# Finding the pressure that gives TcN (Pm-3m) a chosen volume per atom

The question was at which pressure the volume per atom of TcN (Pm-3m) reached 10.97 Å³, within 0.01 Å³. We answered it with MACE-MPA-0 calculations in MACE 0.3.16. We could run the calculations at 0, 1.5, 3 and 6 GPa and at no other settings.

The first run was at 0 GPa. It gave 11.08 Å³.
Pressure lowers the volume per atom. The value so far was too high, so this fixed the side to search. We ran 3 GPa and obtained 10.93 Å³.
A straight line through the last two runs reached the target at about 2.2 GPa. The nearest available setting was 1.5 GPa. It gave 11.00 Å³.
The search ended without a match. 1.5 GPa and 3 GPa sat next to each other, and the target of 10.97 Å³ lay between their results. Both missed the tolerance. 1.5 GPa was closer and gave 11.00 Å³. Straight-line interpolation placed the target near 2.1 GPa.